The aim is to find the biaxial strain in the (110) plane for which ZrTiN2 (P4/mmm) has a volume per atom of 11.267 Å³, with a tolerance of 0.020 Å³. Each run is a calculation with SevenNet-l3i5 in SevenNet 0.13.0. Results can be looked up for the settings -1, -0.5, 0, +0.5 and +1 %, but not for any intermediate setting.

At 0 %, the first run gives 11.094 Å³.

At this point the result is too low. It is known that stretching a crystal usually gives it more volume. The search therefore continues with +0.5 %, and the value becomes 11.174 Å³.

A straight line through the last two runs reaches the target at about +1.08 %. The nearest setting available is +1 %, which gives 11.255 Å³.

This is within the tolerance, so the search stops here.

The table below lists every run described above, in the order in which it was made.

| strain (%) | volume per atom (Å³) |
|---|---|
| 0 | 11.094 |
| 0.5 | 11.174 |
| 1 | 11.255 |